**Solution: choosing the biaxial strain in the (0001) plane that gives Na2TaNbO6 (R3) its wanted band gap**

Using PBE in Quantum ESPRESSO 7.5, runs at several settings of biaxial strain in the (0001) plane are made until the band gap of Na2TaNbO6 (R3) lies within 0.009 eV of 4.240 eV. Only the following settings are available: -2, -1, 0, +1 and +2 %.

Run one is made at +2 % and gives 4.164 eV. Result of the first run: too low, at an extreme setting. That leaves the settings on one side only. Next: 0 %, which gives 4.293 eV. Drawing a straight line through the last two results puts the target at about +0.8 %, so +1 % is run next and gives 4.235 eV. Here the result meets the target of 4.240 eV within the tolerance, and the search is finished.